The aim is to find the biaxial strain in the (001) plane at which the band gap of Sc2SiGeO7 (Cm) reaches 4.487 eV, to within 0.008 eV. The band gap is calculated with PBEsol in VASP. Calculations are available only at the following settings: -1.6, -0.8, 0, +0.8 and +1.6 %.

A first calculation at -1.6 % gives 4.575 eV. With the first value too high at an end of the available range, all remaining settings lie on one side of it. Next comes -0.8 %, at which the result is 4.535 eV. A straight line through the last two runs reaches the target at about +0.16 %. The nearest available setting is 0 %, which gives 4.492 eV. That is close enough to 4.487 eV, and no further runs are made. In total three runs were needed.

The following table gives each of these runs in turn, in the order in which they were carried out.

| strain (%) | band gap (eV) |
|---|---|
| -1.6 | 4.575 |
| -0.8 | 4.535 |
| 0 | 4.492 |